# The mean nearest-neighbour distance of K (bcc) as a function of share of K replaced by W

The aim is to determine at which share of K replaced by W the mean nearest-neighbour distance of K (bcc) reaches 3.6446 Å, within 0.0900 Å. This is addressed with calculations at the r2SCAN level in GPAW. Calculations are available only at 0, 25, 50, 75 and 100 %.

The search begins at 75 %, where the result is 2.8492 Å. The value is too low, and one run alone does not indicate the direction of change. A second run at 100 % is therefore made, giving 2.7479 Å. As the last step increased the deviation from the target, the direction is reversed. The calculation at 50 % yields 3.1778 Å. The last step moved the value in the right direction but not far enough. The next run is at 25 %, further along, and gives 3.6792 Å. The result meets the target of 3.6446 Å within the tolerance, so the search stops after four runs.